**Locating a wanted effective hole mass among crystals of space group P3m1**

The search covers 10 crystals of space group P3m1 and seeks an effective hole mass of 0.8 mₑ, within 0.1 mₑ, using LDA in ABINIT for one candidate after another. The table below lists the band gap for each candidate, taken from earlier calculations.

| candidate | band gap (eV) |
|---|---|
| AlInP2 | 1.33 |
| Mg2HgS3 | 1.02 |
| AlBN2 | 4.10 |
| InAlN2 | 1.14 |
| GaB2PN2 | 0.58 |
| Mg3ZnO4 | 2.23 |
| B3AsP2 | 1.01 |
| MgBeSe2 | 2.62 |
| Mg3ZnS4 | 2.64 |
| Mg3ZnSe4 | 1.86 |

In earlier results for crystals of space group P3m1, the effective hole mass is mostly larger when the band gap is larger. The candidates are chosen with this in mind. Starting with InAlN2, the search obtains 0.5 mₑ. Too low. A candidate with a larger band gap follows, namely MgBeSe2 at 2.62 eV, and yields 0.5 mₑ. That is too low, so the next candidate has a larger band gap: AlBN2, with a band gap of 4.10 eV. It gives 0.9 mₑ. This crystal meets the target of 0.8 mₑ, so no further candidate follows.